### Search among crystals of three elements for a given mean nearest-neighbour distance

Among 14 crystals of three elements, a crystal with a mean nearest-neighbour distance of 1.6420 Å, within 0.0500 Å, was sought. Candidates were calculated one after another with PBE+D3(BJ) in VASP 6.6.1. The candidates and their known values of mean atomic mass were as follows.

| candidate | structure | mean atomic mass (u) |
|---|---|---|
| PdSbI | Pca2_1 | 118.36 |
| Sc2Bi2S3 | R-3m | 86.29 |
| HfNbS4 | P-3m1 | 66.61 |
| NbSbF | R3m | 77.89 |
| InSbTe3 | P-1 | 123.88 |
| Sn3PbO4 | I4mm | 78.42 |
| NbMo3Se8 | Pmm2 | 84.38 |
| InAgI4 | P2/m | 121.71 |
| Sn3PbO4 | Pmm2 | 78.42 |
| NbReS4 | P-3m1 | 67.89 |
| AlB2N3 | P3m1 | 15.10 |
| B5SbN6 | P-6m2 | 21.65 |
| NiPS3 | C2/m | 37.17 |
| GaCuO2 | Pna2_1 | 41.32 |

Among crystals of three elements, a higher mean atomic mass had mostly gone with a larger mean nearest-neighbour distance in earlier results, and the candidates were chosen accordingly. The first candidate was NiPS3, with a mean nearest-neighbour distance of 2.1202 Å. The result exceeded the target, and AlB2N3, whose mean atomic mass was 15.10 u, was chosen for its lower mean atomic mass. It gave 1.6197 Å. This crystal met the tolerance, and the search stopped after two runs.